### Looking among films that contain silicon for a given ionisation energy

Among 15 films that contain silicon, we look for one with an ionisation energy of 4.780 eV, to within 0.200 eV. Each candidate is calculated in turn with HSE06@PBE, using GPAW. The structures used here were not relaxed with the same method. They had been relaxed earlier with r2SCAN. For each candidate the band gap is known from earlier calculations, and the values are as follows.

<table>
<tr><th>candidate</th><th>crystal structure</th><th>film</th><th>band gap (eV)</th></tr>
<tr><td>SiO2(0001)</td><td>P3_221</td><td>5.5 Å</td><td>5.50</td></tr>
<tr><td>Si3As3N(0001)</td><td>P6_3/m</td><td>3.8 Å</td><td>2.87</td></tr>
<tr><td>Si3Sn(010)</td><td>Fmm2</td><td>4.8 Å, H-capped</td><td>1.66</td></tr>
<tr><td>ZrSiGe2O8(100)</td><td>Cmmm</td><td>9.3 Å</td><td>2.73</td></tr>
<tr><td>BeSiAs2(110)</td><td>I-42d</td><td>15.1 Å</td><td>1.04</td></tr>
<tr><td>HfSiC2(11-20)</td><td>P3m1</td><td>6.7 Å</td><td>1.93</td></tr>
<tr><td>SiSn(0001)</td><td>P-6m2</td><td>13.9 Å, H-capped</td><td>0.82</td></tr>
<tr><td>Rb2SiF6(110)</td><td>Fm-3m</td><td>8.9 Å</td><td>8.63</td></tr>
<tr><td>SiGe3(010)</td><td>Imm2</td><td>6.5 Å, H-capped</td><td>1.50</td></tr>
<tr><td>Si4GeSn(010)</td><td>Imm2</td><td>6.0 Å, H-capped</td><td>1.59</td></tr>
<tr><td>Si2SnN4(010)</td><td>P2_1/m</td><td>7.6 Å</td><td>1.13</td></tr>
<tr><td>MgSiO3(0001)</td><td>R-3</td><td>18.3 Å</td><td>5.41</td></tr>
<tr><td>Si3N4(0001)</td><td>P6_3/m</td><td>7.3 Å</td><td>3.36</td></tr>
<tr><td>ZnSiP2(110)</td><td>I-42d</td><td>5.7 Å</td><td>0.91</td></tr>
<tr><td>Si5Sn(11-20)</td><td>P3m1</td><td>4.0 Å, H-capped</td><td>2.75</td></tr>
</table>

In earlier results for films that contain silicon, the band gap and the ionisation energy mostly rise together: a larger band gap tends to come with a higher ionisation energy. This informs which candidate we take.

Our first choice is BeSiAs2(110). The result is 5.505 eV. Too high. The next candidate, SiSn(0001), has a smaller band gap of 0.82 eV and gives 4.612 eV. With this crystal the target of 4.780 eV is met, and the search ends after two runs.